Finding the strain along [110] under uniaxial stress that gives CsAu (CsCl type) a target electronic permittivity

At what strain along [110] under uniaxial stress does the electronic permittivity of CsAu (CsCl type) come to 4.949, within 0.006? To find out, we ran PBE calculations in the unnamed plane-wave code at several settings. The calculations can only be carried out at -2, -1, 0, +1 and +2 %, so the answer has to come from among these settings.

At 0 %, the first calculation yields 4.974. Because the result is too high and the trend is not yet known, a second calculation follows at -2 %, with 5.032.

A linear estimate based on the last two runs suggests about +0.9 %, so the next run is at +1 %, which comes out at 4.945. The result is within the tolerance, which completes the search after three runs.

Taken together, the calculations above make up the following sequence of runs.

| strain (%) | electronic relative permittivity |
|---|---|
| 0 | 4.974 |
| -2 | 5.032 |
| 1 | 4.945 |